The task is to find, among 8 crystals that contain oxygen, one with a Fermi velocity of 7.195 ×10⁵ m/s within 0.200 ×10⁵ m/s. Candidates are calculated one by one with LDA (VWN) in FLEUR. All structures come from an earlier relaxation with PBEsol. The table lists the known mean atomic mass of every candidate.

```
candidate        mean atomic mass (u)
NaMoO2 (R-3m)                    37.7
CdNiO2 (R-3m)                    50.8
Hf2CO (R-3m)                     96.2
Zr2CO (P4/mmm)                   52.6
CuO (rock salt)                  39.8
Sn2CO (R-3m)                     66.4
CoO (rock salt)                  37.5
NaWO2 (R-3m)                     59.7
```

For crystals that contain oxygen, earlier results link a higher mean atomic mass to a higher Fermi velocity in most cases. The choice of the next candidate follows this trend. Starting with CoO, the result is 1.542 ×10⁵ m/s. To raise the result, a crystal with a higher mean atomic mass is taken: Hf2CO (96.2 u). Its result is 7.204 ×10⁵ m/s. This crystal meets the target of 7.195 ×10⁵ m/s within the tolerance and is the one that was looked for.